Using LDA in Quantum ESPRESSO, candidates from 11 films with (0001) faces are calculated one after the other until one has an ionisation energy within 0.1 eV of 7.2 eV. Relaxation of the structures was done separately, with PBE, ahead of these runs.

Previous calculations give these band gaps for the candidates.

```
candidate         crystal structure                     film  band gap (eV)
AlN(0001)                         –  15 Å, Al at the surface           3.25
In2O3(0001)                    R-3c                    9.8 Å           1.23
Ge15P2N18(0001)                   –    8 Å, P at the surface           0.91
Al5In2N7(0001)                    –  15 Å, In at the surface           0.38
Al2O3(0001)                    R-3c                    6.6 Å           4.85
SiGe(0001)                     R-3m          6.5 Å, H-capped           1.22
GeO2(0001)                   P3_221                    5.8 Å           1.95
Ge3N4(0001)                  P6_3/m                    4.7 Å           0.31
Ge15Sb2N18(0001)                  –   8 Å, Sb at the surface           0.71
Ge15As2N18(0001)                  –   8 Å, As at the surface           0.84
Ga2O3(0001)                    R-3c                    6.8 Å           2.79
```

Previous data on films with (0001) faces link a larger band gap to a higher ionisation energy in most cases, and that steers which candidate comes next.

The search starts with Ge3N4(0001), whose ionisation energy comes out at 6.4 eV.

Below target, so the next pick is SiGe(0001), whose band gap, 1.22 eV, is larger. Result: 4.9 eV.

SiGe(0001) moves the value away from the target, contrary to the rule of thumb. The band gap alone does not decide the outcome, so the search continues. With the value too low, AlN(0001) comes next for its larger band gap of 3.25 eV, and it gives 5.5 eV.

Since this falls short, a candidate with a larger band gap is chosen: Al2O3(0001) (4.85 eV), which returns 7.3 eV.

Close enough to 7.2 eV. This crystal is the one, found after four runs.